Here the search runs over 13 crystals of the CsCl type. The aim is a shear modulus of 85.3 GPa, within 2.0 GPa, and each candidate is calculated separately with PET-OMAD-S in UPET.

We begin from the mean nearest-neighbour distance of the candidates, available from earlier calculations and listed below.

| candidate | mean nearest-neighbour distance (Å) |
|---|---|
| BeNi | 2.24 |
| TiNi | 2.57 |
| TiCu | 2.63 |
| YZn | 3.05 |
| LiAg | 2.69 |
| LiPb | 3.04 |
| CuPd | 2.56 |
| CsI | 3.90 |
| LuHg | 3.11 |
| CuIr | 2.54 |
| YIr | 2.93 |
| GaPd | 2.65 |
| YAl | 3.09 |

Within crystals of the CsCl type, earlier results show a larger mean nearest-neighbour distance mostly paired with a lower shear modulus, and this is what guides the choice here.

1. We begin with YAl and obtain 36.3 GPa.
2. Too low. Following the rule of thumb, we choose BeNi, whose mean nearest-neighbour distance of 2.24 Å is smaller, and find 86.4 GPa.

Its result lies within the tolerance of the target, so this is the crystal sought, found after two runs.